# Searching crystals of space group I4mm for a target band gap

This search asks which of 12 crystals of space group I4mm has a band gap of 0.51 eV, within 0.05 eV. We calculate the band gap with revPBE in SIESTA, one candidate at a time.

Earlier calculations supply these values of the formation energy for the candidates:

\begin{tabular}{lr}
\hline
candidate & formation energy (eV/atom) \\
\hline
YScGaN3 & -1.1674 \\
ZrWO5 & -2.4672 \\
TiWO5 & -2.3119 \\
SrZnOsO4 & -1.3311 \\
HfWO5 & -2.4902 \\
VMoO5 & -1.9219 \\
YScAlN3 & -1.4503 \\
HfMoO5 & -2.3584 \\
NbMoO5 & -2.0693 \\
LaNiPtSi2 & -0.8162 \\
YScInN3 & -1.1220 \\
LuNiPtSi2 & -0.7530 \\
\hline
\end{tabular}

For crystals of space group I4mm, earlier results link a higher formation energy to a smaller band gap in most cases, and the choice of the next candidate follows this trend. We start with LaNiPtSi2, whose band gap comes out as 0.00 eV. Since the value is too low, we move to a lower formation energy and calculate YScAlN3 (-1.4503 eV/atom), which yields 0.49 eV. This meets the target: YScAlN3 gives 0.49 eV.